## Finding the biaxial strain in the (001) plane that gives ZrTiO4 (I-4m2) the wanted birefringence

This memo tracks a search on ZrTiO4 (I-4m2). The biaxial strain in the (001) plane is varied until the birefringence is -0.1468 within 0.0010. All runs use PBEsol+D3(BJ)-ATM in the unnamed plane-wave code. The run grid is fixed at -1, 0, +1 and +2 %. Points between these settings cannot be run.

Run 1 at 0 % gives -0.1536. Too low. The direction is not yet known. A probe at +1 % gives -0.1489. Still short of the target. We continue in the same direction to +2 % and get -0.1434. No setting meets the tolerance. The target -0.1468 lies between the results for +1 % and +2 %, two neighbouring settings. Neither is close enough. The nearest is +1 %, with -0.1489. A straight line between the two results reaches the target at about +1.4 %.